Calculations with SevenNet-l3i5 in SevenNet are used to search 8 crystals of space group P-3m1 for a maximum zone-centre phonon frequency without LO shift of 490 cm⁻¹, within 20 cm⁻¹. One candidate is calculated at a time.

For each candidate, the mean nearest-neighbour distance is already known from previous calculations and is listed below.

```
candidate    mean nearest-neighbour distance (Å)
Ga3InCu4O8                                 1.911
ZrAl2PbO6                                  1.946
AlAg                                       2.748
NiPd                                       2.536
Co3Ni2Pd                                   2.488
Zr3Mo3Si2C4                                2.287
Al2Pd9Ge                                   2.747
Cs4PtIrF12                                 2.249
```

Previous results for crystals of space group P-3m1 suggest that a larger mean nearest-neighbour distance is mostly accompanied by a lower maximum zone-centre phonon frequency without LO shift. The next candidate is chosen on this basis.

For Zr3Mo3Si2C4, the first candidate, the calculated maximum zone-centre phonon frequency without LO shift is 640 cm⁻¹. With the result too high, a candidate with a larger mean nearest-neighbour distance is selected, namely NiPd at 2.536 Å. It yields 291 cm⁻¹. From a straight line through the previous two results, the target should lie at a mean nearest-neighbour distance of about 2.394 Å. The nearest remaining crystal, Co3Ni2Pd at 2.488 Å, gives 362 cm⁻¹. Outcome: the target of 490 cm⁻¹ was not reached. Taken together with the guiding rule, the results so far place the wanted mean nearest-neighbour distance between 2.287 Å and 2.488 Å. No candidate not yet tried has a value in that interval, and the search has accordingly been stopped. The closest value obtained was 362 cm⁻¹, for Co3Ni2Pd.